### Screening crystals of space group C2/m for a given effective hole mass

Among 11 crystals of space group C2/m, we look for an effective hole mass of 0.83 mₑ, within 0.02 mₑ. The effective hole mass of each candidate is calculated in turn, with r2SCAN+rVV10 in VASP. Keep in mind that the structures were not relaxed with the same method: the relaxation was done with r2SCAN+D3(BJ). For each candidate, the band gap is known from previous calculations. We list these values first.

| candidate | band gap (eV) |
|---|---|
| PtSn2S6 | 1.5 |
| Ge3As2P | 0.6 |
| Al2GaTe3 | 1.6 |
| Ga2SeS | 1.6 |
| BiCl | 0.7 |
| BiBr | 0.8 |
| BiI | 0.9 |
| Pt3SnS8 | 1.2 |
| MoSeS | 1.0 |
| ZrHf3Se8 | 0.7 |
| Bi6Te7Se2 | 0.7 |

Earlier results for crystals of space group C2/m show that those with a larger band gap mostly have a larger effective hole mass. We use this to guide the choice. For BiI, our first candidate, the calculation gives 0.49 mₑ. Too low. We therefore choose PtSn2S6, with a larger band gap of 1.5 eV, and obtain 0.84 mₑ. So this crystal fits the target within the tolerance, and we stop here.